# CdZnS2 (P3m1): finding the biaxial strain in the (0001) plane that gives the wanted volume per atom

At what biaxial strain in the (0001) plane does the volume per atom of CdZnS2 (P3m1) reach 21.60 Å³, within 0.07 Å³? We answer this with PBEsol calculations in SIESTA. Pick from -2.4, -1.2, 0, +1.2 and +2.4 %. Those are the only settings we can run.

First run: at 0 %, we get 22.31 Å³. With the value too high, we look to what we know: stretching a crystal usually gives it more volume. This points to -2.4 %, which gives 21.64 Å³. That is within the tolerance, so the search stops here.